One candidate at a time, the formation energy is calculated with SevenNet-0 in SevenNet until one of 12 crystals of three elements gives -2.970 eV/atom within 0.100 eV/atom. Earlier calculations give the following mean nearest-neighbour distance for the candidates.

| candidate | structure | mean nearest-neighbour distance (Å) |
|---|---|---|
| V3Ga3N8 | P-6 | 1.815 |
| TaFe8W3 | P3m1 | 2.460 |
| TiSi7C8 | P3m1 | 1.901 |
| GaIn2As3 | Imm2 | 2.560 |
| Ti2AlO5 | Cmcm | 1.895 |
| Mg2Zn3O5 | R3m | 1.998 |
| SiGeO4 | Pmma | 1.649 |
| Na5CuSb2 | R-3m | 2.931 |
| CoAu5Sn6 | P-3m1 | 2.778 |
| LuGaO3 | P6_3/mmc | 2.005 |
| Cd2TeSe | P3m1 | 2.738 |
| ZrNbN2 | P4/nmm | 2.203 |

Among crystals of three elements, those with a larger mean nearest-neighbour distance have mostly had a higher formation energy in earlier results. The choice follows this trend.

First candidate: Na5CuSb2, with a formation energy of -0.353 eV/atom. Since the value is above the target, Ti2AlO5 follows, with its smaller mean nearest-neighbour distance of 1.895 Å. It gives -3.017 eV/atom. The target was -2.970 eV/atom, and this crystal meets it. Search stopped after two runs.